Among 15 crystals that contain oxygen, one is sought whose volume per atom equals 14.51 Å³ within 0.20 Å³. The candidates are calculated one after the other with MACE-MPA-0 in MACE.

The candidates are listed below together with their known mean atomic mass.

```
candidate                  mean atomic mass (u)
Na3Ta2NbO9 (P-3m1)                         44.5
LaInPdO4 (I4mm)                            60.6
Ta2Mn2O7 (Fd-3m)                           53.1
MgAl2SnO6 (R32)                            29.3
TiSnO3 (cubic perovskite)                  42.9
SrHfO3 (Pnma)                              62.8
K2TiO3 (Immm)                              29.0
Zr2TiSiO8 (P-4m2)                          32.2
BaSr2Hf4PbO12 (I4/mmm)                     71.3
La4Zr2SiO12 (R-3)                          50.4
ZrHf2GeO8 (Cmmm)                           54.1
ZrHf2SiO8 (Cm)                             50.4
Y2NiO4 (I4/mmm)                            42.9
CsLiBi2O6 (R3)                             65.4
SrHfCO (R3m)                               73.5
```

Earlier results for crystals that contain oxygen show that those with a higher mean atomic mass mostly have a larger volume per atom. This guides the choice of candidates.

The search begins with SrHfCO. Its volume per atom is calculated to be 14.77 Å³. To lower the result, the search moves to a lower mean atomic mass: BaSr2Hf4PbO12, with 71.3 u, gives 14.40 Å³. This crystal therefore satisfies the condition, and the search ends after two runs.